### AlBN2 (P3m1): setting the mean nearest-neighbour distance by biaxial strain in the (0001) plane

Goal: find the biaxial strain in the (0001) plane at which AlBN2 (P3m1) has a mean nearest-neighbour distance of 1.6368 Å within 0.0006 Å, using PBEsol calculations in VASP 6.6.1. Sampling is restricted to -0.75, 0, +0.75 and +1.5 %, with nothing in between.

First run: +1.5 %, giving 1.6496 Å. It is known that stretching a crystal usually moves its atoms apart. With the current value too high, that points to +0.75 %, and the run there gives 1.6455 Å. Drawing a straight line through the last two points puts the target near -0.84 %, so -0.75 % comes next and gives 1.6370 Å. The target of 1.6368 Å is met within the tolerance, and the search is complete after three runs.